This search aimed to find, among 12 crystals that contain tin, one whose band gap came within 0.1 eV of 3.7 eV. Each candidate was calculated in turn with mBJ using VASP. The crystal structures had been relaxed with r2SCAN before these calculations were made.

The search made use of the mean atomic mass, known for every candidate, as listed in the following table.

| candidate | structure | mean atomic mass (u) |
|---|---|---|
| SnSiO4 | P2_1/c | 35 |
| SiSn3O8 | R-3 | 43 |
| Si2GeSnO8 | Imm2 | 31 |
| MgSiGeSnN4 | Cm | 37 |
| HgSnH2O4 | Pmc2_1 | 48 |
| ZnSnAsP | Cc | 72 |
| Mg2GeSnAs2P2 | C2 | 56 |
| Hf2SiSnO8 | Imm2 | 53 |
| Ge3SnO8 | C2/m | 39 |
| ZrSnPb2S6 | Cm | 82 |
| ZnSnAs2 | I-42d | 83 |
| Mg2Ag4GeSnSe8 | C2 | 81 |

For crystals that contain tin, a higher mean atomic mass had mostly coincided with a smaller band gap in earlier results, so candidates were selected with this in mind.

First, Mg2Ag4GeSnSe8 was calculated, with a result of 1.4 eV. To bring the value up, the search moved to a lower mean atomic mass: HgSnH2O4, with 48 u, gave 1.7 eV. The result was too low. A candidate with a lower mean atomic mass was therefore chosen, Si2GeSnO8 at 31 u, and it gave 4.5 eV. The value exceeded the target, and SiSn3O8, whose mean atomic mass of 43 u was higher, was calculated next. It gave 2.7 eV. Since the result was too low, the next candidate was chosen with a lower mean atomic mass. This was SnSiO4 (35 u), which gave 3.7 eV. With this result the crystal being looked for had been found, after five runs.